# Finding the biaxial strain in the (10-10) plane that gives Zn2BeS3 (P3m1) the density we want

We run Quantum ESPRESSO 7.5 with PBEsol on Zn2BeS3 (P3m1) and change the biaxial strain in the (10-10) plane until the density lands on 3.643 g/cm³, within 0.007 g/cm³. We can only run calculations at 0, +1, +2 and +3 %, so those are the settings we have to work with.

Our first try is at +3 %, and it comes out at 3.597 g/cm³. Right now we are too low. Here the physics helps: stretching a crystal usually lowers its density. That points us to +1 %, which gives 3.686 g/cm³. Fitting a straight line to the last two results, we land at roughly +2.0 %. The closest setting is +2 %, and there we get 3.641 g/cm³. Close enough: the result sits within the tolerance, so the search ends here.

Let's put every run in one table, in the order we made them.

| strain (%) | density (g/cm³) |
|---|---|
| 3 | 3.597 |
| 1 | 3.686 |
| 2 | 3.641 |